At which strain along [11-20] under uniaxial stress does the maximum zone-centre phonon frequency without LO shift of MgAl2C2 (P-3m1) reach 671 cm⁻¹, within 1 cm⁻¹? Calculations with PBEsol in VASP 6.6.1 answer this. For this question the available settings are -3, -2, -1 and 0 %, and the answer must be drawn from among them.

A first calculation at 0 % yields 651 cm⁻¹.

A value that is too low at the very edge of the range leaves only one side to search. Of the settings on that side, -2 % comes next. It gives 670 cm⁻¹. This lies within the tolerance of the target, so the search ends after two runs.